Here we search among 12 crystals that contain gallium for a formation energy of -0.5148 eV/atom. A result within 0.0700 eV/atom counts as a match. We calculate the candidates one after another with PBEsol in Quantum ESPRESSO 7.5.

Here are the candidates together with their volumes per atom, taken from earlier calculations.

| candidate | volume per atom (Å³) |
|---|---|
| AlGa2In3As6 (P3m1) | 25.46 |
| Al2GaIn3Sb6 (P31m) | 31.66 |
| Ti2GaC (P6_3/mmc) | 13.34 |
| Y2GaInAs4 (P4/mmm) | 22.97 |
| GaIn3Sb2As2 (P3m1) | 29.91 |
| AlGaSe3 (Pmn2_1) | 25.85 |
| Al2Ga2GeO8 (C2/m) | 10.29 |
| Al2GaIn5S8 (C2) | 22.72 |
| GaInO3 (P6_3/mmc) | 11.55 |
| AlGa3As2P2 (P3m1) | 21.44 |
| ScGaN2 (P4/nmm) | 10.37 |
| Al2GaInN4 (I-42m) | 11.81 |

When we choose among the candidates, a pattern from earlier results helps. In crystals that contain gallium, those with a larger volume per atom mostly also have a higher formation energy.

To begin, we calculate Al2GaIn3Sb6 and obtain a formation energy of -0.0683 eV/atom. To bring the value down, a crystal with a smaller volume per atom is needed. AlGaSe3, with a volume per atom of 25.85 Å³, gives -0.5477 eV/atom. This lies close enough to -0.5148 eV/atom, so the search ends with this crystal after two runs.